Search over pressure for a target change in volume per atom in HfRhGe (P-62m)

At which pressure does the change in volume per atom of HfRhGe (P-62m) come to -3.83 %, within 0.10 %? r2SCAN calculations in GPAW 26.7.0 were used to find out. Runs were possible only at 2, 4, 6 and 8 GPa.

The search started at 4 GPa, which gave -1.98 %. The first value was above the target. A probe at 6 GPa was made next and yielded -2.90 %. The last two runs, joined by a straight line, indicated about 8.0 GPa. At 8 GPa, the closest available, the result was -3.77 %. This satisfied the target value, -3.83 %, within the tolerance. The search was stopped after three runs.